Problem: which of the 9 crystals that contain iodine has a maximum zone-centre phonon frequency without LO shift of 134.3 cm⁻¹, to within 20.0 cm⁻¹? The maximum zone-centre phonon frequency without LO shift is calculated with PBE+D3(BJ) in Quantum ESPRESSO, one candidate at a time. We begin with the volume per atom of each candidate, known from earlier calculations.

```json
[
  {"candidate": "Mg2AsI (R3m)", "volume per atom (Å³)": 30.7},
  {"candidate": "AuI (P4_2/ncm)", "volume per atom (Å³)": 31.3},
  {"candidate": "AgIO4 (I-42m)", "volume per atom (Å³)": 16.2},
  {"candidate": "Cd2I3Cl (R-3m)", "volume per atom (Å³)": 33.7},
  {"candidate": "SbI3 (R-3)", "volume per atom (Å³)": 40.3},
  {"candidate": "HgI2 (P4_2/nmc)", "volume per atom (Å³)": 40.0},
  {"candidate": "BiI3 (P-31m)", "volume per atom (Å³)": 42.2},
  {"candidate": "Sb2Te2ICl (P3m1)", "volume per atom (Å³)": 32.8},
  {"candidate": "BeIBr (Ima2)", "volume per atom (Å³)": 30.1}
]
```

Earlier results for crystals that contain iodine show that those with a larger volume per atom mostly have a lower maximum zone-centre phonon frequency without LO shift. This guides the choice.

We begin with Mg2AsI, which gives 348.4 cm⁻¹. The value is too high. Moving to a larger volume per atom, HgI2 (40.0 Å³) gives 131.2 cm⁻¹. The result agrees with the target of 134.3 cm⁻¹ within the tolerance, so this is the crystal sought.